### Mean nearest-neighbour distance of Ag (hcp) as a function of pressure

We determine, with PBEsol in the unnamed plane-wave code, the pressure at which Ag (hcp) attains a mean nearest-neighbour distance of 2.8394 Å to within 0.0020 Å. Calculations are available only at 0, 1.5, 3 and 4.5 GPa.

The run at 0 GPa returns 2.8505 Å. With the value too high, the next step follows from physics: pressure usually brings the atoms closer together. Hence 3 GPa, giving 2.8287 Å.

The last two results, joined by a straight line, meet the target near 1.5 GPa. At 1.5 GPa, the closest available setting, the value is 2.8390 Å. This is within tolerance of the target, and no further runs are needed.

Runs are summarized below in the sequence in which they were carried out.

```
pressure (GPa)  mean nearest-neighbour distance (Å)
0                                            2.8505
3                                            2.8287
1.5                                          2.8390
```